The task is to find, among 14 crystals of space group P-62m, one whose mean nearest-neighbour distance is 2.8171 Å to within 0.0500 Å. Each candidate is calculated in turn with r2SCAN+rVV10 in VASP 6.6.1.

We do know one thing in advance: the mean atomic mass of each candidate, listed below.

```
candidate  mean atomic mass (u)
CaAgP                     59.64
GaB5N6                    17.32
B6P5N                     19.48
GaPN2                     32.18
InBN2                     38.41
ScBN2                     20.95
AlBN2                     16.45
BSbN2                     40.15
GaBN2                     27.14
ScRuGe                    72.89
Al5BN6                    19.15
GaInN2                    53.14
Ga5BN6                    36.96
CaAgAs                    74.29
```

Earlier results for crystals of space group P-62m show that those with a higher mean atomic mass mostly have a larger mean nearest-neighbour distance. We use this to guide the choice.

We start with GaB5N6. Its mean nearest-neighbour distance is 1.4871 Å. Too low. We therefore choose CaAgAs, with a higher mean atomic mass of 74.29 u, and obtain 2.8228 Å. So this crystal fits the target within the tolerance, and we stop here.